To find the strain along [001] under uniaxial stress at which Zr2N2O (P1) has a volume per atom of 12.94 Å³ within 0.02 Å³, runs at several settings are calculated with PBE in Quantum ESPRESSO. Calculations are available only at -4.5, -3, -1.5 and 0 %.

Starting at 0 %, the result is 13.01 Å³. The value found up to this point is too high. Stretching a crystal usually gives it more volume, so the search moves to -1.5 %, where the result is 12.90 Å³. The settings -1.5 % and 0 % are neighbours, and the target of 12.94 Å³ lies between their results, yet neither result falls within the tolerance. The closer of the two is -1.5 %, with 12.90 Å³. A straight line between the two results would reach the target at about -1.0 %.